Selecting a crystal with a set elastic constant C33 from crystals of two elements

Goal: an elastic constant C33 of 542.15 GPa, within 20.00 GPa, among 11 crystals of two elements. One candidate per run, calculated with r2SCAN in the unnamed code.

Earlier calculations give the mean nearest-neighbour distance of each candidate:

```
candidate  structure  mean nearest-neighbour distance (Å)
TiB2          P6/mmm                                1.956
NbN        rock salt                                2.206
Ge11Pb          P3m1                                2.486
Si3N4         P6_3/m                                1.732
VAu3          P4/mmm                                2.807
NiRu3          P-6m2                                2.578
In2Au      CdI2 type                                2.827
SiSn           P-6m2                                2.487
ZrN        rock salt                                2.293
Ta3Nb         P4/mmm                                2.862
Ta8Cr         I4/mmm                                2.776
```

For crystals of two elements, the elastic constant C33 is mostly lower where the mean nearest-neighbour distance is larger, according to earlier results. The next candidate is chosen on this basis. The first candidate is VAu3, with an elastic constant C33 of 189.94 GPa. The result lies below the target, so the search moves to a smaller mean nearest-neighbour distance. NbN, at 2.206 Å, gives 654.15 GPa. The last two results give a linear estimate of about 2.351 Å for the mean nearest-neighbour distance, so ZrN, at 2.293 Å, is next. It gives 556.64 GPa. This crystal is the one sought, and the search ends.